**A crystal with a chosen elastic constant C13 among crystals that contain oxygen**

Which of 9 crystals that contain oxygen has an elastic constant C13 of 22.36 GPa, within 0.90 GPa? We calculate the elastic constant C13 for one candidate at a time, using r2SCAN+D3(BJ) in VASP.

The following table gives the mean nearest-neighbour distance of every candidate, taken from earlier calculations.

```
candidate,mean nearest-neighbour distance (Å)
BaTl2O2 (R-3m),2.63
TeO2 (rutile),2.15
NiO2 (P6_3mc),1.86
TeCO (R3m),1.42
CSO (R3m),1.30
HO (P4_12_12),1.00
ZrMo2O8 (P-3m1),1.78
CO2 (rutile),1.17
SiO2 (CdI2 type),1.79
```

I used a trend from earlier results for crystals that contain oxygen. In these, a larger mean nearest-neighbour distance mostly comes with a higher elastic constant C13. For SiO2, the first candidate, we get 9.07 GPa. This is too low. So we pick a crystal with a larger mean nearest-neighbour distance: NiO2, with 1.86 Å. It gives 22.61 GPa. That matches the target of 22.36 GPa within the tolerance. The search ends with this crystal.